# Searching among crystals of four elements for a chosen maximum zone-centre phonon frequency without LO shift

This section searches 11 crystals of four elements for one with a maximum zone-centre phonon frequency without LO shift of 247.21 cm⁻¹, to within 20.00 cm⁻¹. Candidates are calculated one at a time with PET-MAD-S 1.6 in UPET 0.3.1.

The following table collects the bulk modulus of every candidate, taken from earlier calculations.

```
candidate            bulk modulus (GPa)
InB2Sb2As (I-4m2)                  49.8
Zr2VCN2 (P3m1)                    230.6
Rb2K2Se3S3 (Cm)                    16.2
Cs2Pb2Br3Cl3 (Pmmm)                21.9
Sr6GeSN2 (P4/mmm)                  49.3
ZnCdHgTe3 (Imm2)                   41.4
Sr2ZrAs4C (C2/m)                   57.4
TlCuSeS (Pmm2)                     62.4
NbRuMoC (P-6m2)                   259.6
NaSnBr2F (P4/mmm)                  27.6
Al6Sb3As2P (Cm)                    59.5
```

Earlier results suggest a useful rule for crystals of four elements: where the bulk modulus is higher, the maximum zone-centre phonon frequency without LO shift is mostly higher as well. The search followed this rule in choosing candidates.

The first candidate is NbRuMoC, and its maximum zone-centre phonon frequency without LO shift comes out as 639.57 cm⁻¹. As this is above the target, the next candidate is TlCuSeS, whose bulk modulus of 62.4 GPa is lower. Its calculation yields 259.73 cm⁻¹. The result agrees with the target of 247.21 cm⁻¹ within the tolerance, and the search among the crystals ends here.